Goal: find the pressure at which CdF2 (fluorite) has a minimum direct gap of 3.499 eV, within 0.007 eV. We use PBEsol calculations in Quantum ESPRESSO. Values are available at 0, 2.5, 5 and 10 GPa. Other settings have no entries.

The first run, at 0 GPa, gives 3.357 eV.

The first result, from an end setting, was too low. Settings on one side are all that is left. We try 2.5 GPa next. The result is 3.401 eV.

A straight line through the last two runs reaches the target at about 8.1 GPa. The nearest available setting is 10 GPa. It gives 3.504 eV.

That is within the tolerance. In total the search took three runs.